# Which of the crystals that contain hafnium reaches the wanted formation energy?

Among 11 crystals that contain hafnium, we look for a formation energy of -3.23 eV/atom within 0.10 eV/atom, running PBE calculations in CP2K for one candidate at a time.

Earlier calculations give the mean nearest-neighbour distance for each candidate, as the table lists.

| candidate | structure | mean nearest-neighbour distance (Å) |
|---|---|---|
| HfNbMo2C2 | P3m1 | 2.17 |
| ZrHf3S8 | P-42m | 2.53 |
| Sr2HfTiO6 | I4/m | 2.13 |
| ZrHf3O8 | P-42m | 2.05 |
| ZrHfMo4N6 | P-3m1 | 2.21 |
| ZrHfGe2O8 | P422 | 1.88 |
| Hf4TiN5 | I4/mmm | 2.21 |
| ZrHf2NiSi4 | Pm | 2.48 |
| ZrHfTi2O8 | I-4m2 | 1.86 |
| ZrHfSe2S2 | P1 | 2.43 |
| Sr2HfSi2O8 | P4bm | 1.82 |

For crystals that contain hafnium, earlier results show that the formation energy mostly rises with the mean nearest-neighbour distance, with a larger mean nearest-neighbour distance giving a higher formation energy. This steers the search.

First we calculate ZrHfSe2S2 and obtain -1.20 eV/atom.

The last value lies above the target, so the next candidate needs a smaller mean nearest-neighbour distance. We choose ZrHf3O8 (2.05 Å), which gives -3.53 eV/atom.

The linear estimate through the last two points is a mean nearest-neighbour distance of 2.10 Å. The nearest candidate still open is Sr2HfTiO6, with 2.13 Å. The result is -3.29 eV/atom.

This is the crystal in question, and the search ends after three runs.